### How the biaxial strain in the (001) plane sets the density of Fe3Co2Ni7 (Pmm2)

Using MACE-MPA-0 in MACE, we will search for the biaxial strain in the (001) plane at which the density of Fe3Co2Ni7 (Pmm2) comes to 8.46 g/cm³, allowing a deviation of 0.02 g/cm³. Keep in mind that runs can only be done at the following settings: 0, +1.2, +2.4 and +3.6 %.

Starting at 0 %, the result is 8.61 g/cm³. So far the value is too high. Since stretching a crystal usually lowers its density, the next setting should lie on the side this points to, so we try +1.2 %. It gives 8.51 g/cm³. The direction was right, yet the step was too small. Going on to +2.4 % gives 8.43 g/cm³. No setting gives a result within the tolerance. The two neighbours +1.2 % and +2.4 % have results on either side of the target of 8.46 g/cm³, and +2.4 % is the closer of them with 8.43 g/cm³. A straight line between the two results would meet the target at about +1.9 %.